# Step by step: reaching a chosen maximum zone-centre phonon frequency without LO shift in KNbO3 (R3m) by changing the strain along [11-20] under uniaxial stress

We want to find the strain along [11-20] under uniaxial stress at which KNbO3 (R3m) has a maximum zone-centre phonon frequency without LO shift of 562.98 cm⁻¹, allowing 2.00 cm⁻¹ either way. Each run is a calculation with PET-OMAD-S in UPET. Runs are available at -2.4, -1.6, -0.8 and 0 % and at no other settings.

The first run, at -1.6 %, gives 576.62 cm⁻¹. That is too high. With one run we cannot yet tell which way to go, so we try -0.8 % next and get 563.81 cm⁻¹. We are now close enough to the target of 562.98 cm⁻¹, and the search is complete after two runs.